**Selection of crystals of space group Pm-3m by longitudinal speed of sound**

Among 10 crystals of space group Pm-3m, one is sought whose longitudinal speed of sound lies within 0.2 km/s of 5.6 km/s. Candidates are calculated one after the other, using PBEsol in VASP. The volumes per atom of the candidates come from earlier calculations. They are as follows.

<table>
<tr><th>candidate</th><th>volume per atom (Å³)</th></tr>
<tr><td>Cs3KCl4</td><td>39.1</td></tr>
<tr><td>Cs3KI4</td><td>53.4</td></tr>
<tr><td>Ta3InC</td><td>16.0</td></tr>
<tr><td>Mg3PbS4</td><td>20.0</td></tr>
<tr><td>CaMg3S4</td><td>18.8</td></tr>
<tr><td>Li8SeO3</td><td>10.3</td></tr>
<tr><td>Sr3PbSe4</td><td>29.6</td></tr>
<tr><td>Cs3KBr4</td><td>44.5</td></tr>
<tr><td>La3InO</td><td>25.1</td></tr>
<tr><td>La3MgO</td><td>25.7</td></tr>
</table>

For crystals of space group Pm-3m, the longitudinal speed of sound mostly falls as the volume per atom rises. Earlier results show this. The choice of the next candidate follows it. The first candidate is CaMg3S4. Its longitudinal speed of sound comes out at 7.2 km/s. The result is above the target. The next candidate should have a larger volume per atom. Sr3PbSe4, at 29.6 Å³, gives 3.9 km/s. A straight line through the last two results puts the target at a volume per atom of about 24.0 Å³. Of the candidates left, La3InO comes nearest, with 25.1 Å³. It gives 4.2 km/s. The result is below the target. The next candidate should have a smaller volume per atom. Mg3PbS4, at 20.0 Å³, gives 5.5 km/s. This crystal is the match. The search took four runs.